At what strain along the line at right angles to a shortest lattice vector under uniaxial stress does the film height of BiSbTe3 (single layer) reach 7.530 Å, within 0.005 Å? We answer this with PBE+D4 calculations in VASP. The calculations can be done at -1.5, -0.75, 0, +0.75 and +1.5 %. No other settings are available.

The first run, at +0.75 %, gives 7.507 Å. We are below the target, but one run gives no direction. The second run, at −0.75 %, gives 7.554 Å.

The linear estimate from the last two runs is about +0.02 %. The nearest setting is 0 %. There we get 7.531 Å. This is close enough to the target of 7.530 Å, and we stop after three runs.